Consider 8 crystals that contain lanthanum. Using r2SCAN0 in the unnamed code, we calculate the minimum direct gap candidate by candidate until one reaches 5.78 eV within 0.04 eV. Before these calculations, the structures were relaxed with PBEsol, a different method.

The table below gives the mean atomic mass of each candidate, which is known in advance.

```
candidate  structure  mean atomic mass (u)
LaLuZr2O7       Imma                    55
LaSO            Cmce                    62
La3Sb5O12      I-43m                    61
La2TiPbO6        R-3                    63
La2ZrPbO6        R-3                    67
Li3LaBi2       P-3m1                    96
La2HfPbO6        R-3                    76
La2SnPbO6        R-3                    70
```

Earlier results for crystals that contain lanthanum show that mean atomic mass and minimum direct gap mostly move in opposite directions, so that a higher mean atomic mass tends to go with a smaller value of minimum direct gap. We use this to guide the choice among the candidates. We start with Li3LaBi2, for which the calculation gives 1.87 eV. Since the result is too low, we choose La3Sb5O12, whose mean atomic mass of 61 u is lower. The calculation gives 5.20 eV. Joining the last two results by a straight line, we expect the target near a mean atomic mass of 55 u. The closest remaining candidate is LaLuZr2O7, at 55 u, which yields 5.76 eV. This crystal is therefore the one we were looking for.